# The volume per atom of Na2LiAg2F5 (Imm2) as a function of pressure

This brief looks for the pressure at which Na2LiAg2F5 (Imm2) has a volume per atom of 12.2 Å³, to within 0.1 Å³. The calculations use PET-OMat-S and are run with UPET. For reference, the available settings are 0, 3, 6, 9 and 12 GPa, and no others.

We begin at 0 GPa, which gives 13.5 Å³.

A value that is too high calls for a change of setting, and pressure lowers the volume per atom. The next choice is 3 GPa, with a result of 12.8 Å³.

From the last two runs, a linear estimate gives roughly 5.6 GPa. The next run is at 6 GPa, the nearest available setting, with a result of 12.2 Å³.

After three runs, the answer is 6 GPa, where the value is 12.2 Å³, in agreement with the target of 12.2 Å³.